### Screening crystals of two elements for a target volume per atom

Out of 11 crystals of two elements, we want the one with a volume per atom of 9.82 Å³, within 0.90 Å³. Calculations use LDA in CP2K and treat one candidate at a time.

The following table gives the known mean atomic mass of each candidate.

\begin{tabular}{lr}
\hline
candidate & mean atomic mass (u) \\
\hline
MnAs (zinc blende) & 65 \\
Bi7Sb (R3m) & 198 \\
TeSe (P3\_221) & 103 \\
SnC7 (Cm) & 25 \\
B2O3 (P3\_121) & 14 \\
MoP2 (Cmc2\_1) & 53 \\
Si3Pb (R3m) & 73 \\
MgTe (P6\_422) & 76 \\
MoC (NiAs type) & 54 \\
SiGe3 (P-3m1) & 61 \\
Bi2Te3 (C2/c) & 160 \\
\hline
\end{tabular}

In earlier work on crystals of two elements, crystals with a higher mean atomic mass mostly had a larger volume per atom. We rely on this trend, within crystals of two elements, to pick the next candidate. The first calculation, for Bi2Te3, gives 33.14 Å³. That is too high, so the next candidate has a lower mean atomic mass: SnC7, with 25 u. It gives 9.99 Å³. The search ends here, since this is the crystal we wanted.